Search among crystals that contain selenium for a target band gap

The search covers 17 crystals that contain selenium. Band gap is calculated successively with HSE06@PBE in GPAW 26.7.0 until a value within 0.1 eV of 4.4 eV is found. Input structures: relaxed with LDA.

The candidates and their known mean atomic mass:

```
candidate       structure  mean atomic mass (u)
Rb5SeCl3            P-62m                 68.07
K2PtSeS              Pmmm                 76.86
SiSe2O6            P2_1/c                 31.34
Zn4SeS3              P3m1                 54.58
K2Pb2Se5             C2/c                 98.61
Cd8SeS7              P3m1                 75.17
Ge3TeSeS             P3m1                 76.09
Y4Te4SeS             Imm2                 97.71
Li4TeSeO6              P1                 27.53
MgZnSe2               R3m                 61.91
MgZnCd4Se3S3           Pm                 72.70
K2PtSeS              Pmmn                 76.86
Cd3PbSe4               Cm                107.54
BeSe          zinc blende                 43.99
Cs2RbTaSe8          I-42m                 97.00
CdSe          zinc blende                 95.69
Li7TaSe6               R3                 50.24
```

Earlier results for crystals that contain selenium show that those with a higher mean atomic mass mostly have a smaller band gap. This guides the choice of candidates. The first candidate is Cs2RbTaSe8. Its band gap is 1.7 eV. The value is too low. BeSe, whose mean atomic mass is lower at 43.99 u, is calculated next and gives 3.4 eV. The result falls short of the target. The next choice, Li4TeSeO6, has a lower mean atomic mass of 27.53 u and gives 4.4 eV. The result matches 4.4 eV, so this crystal is the one sought. The search ends after three runs.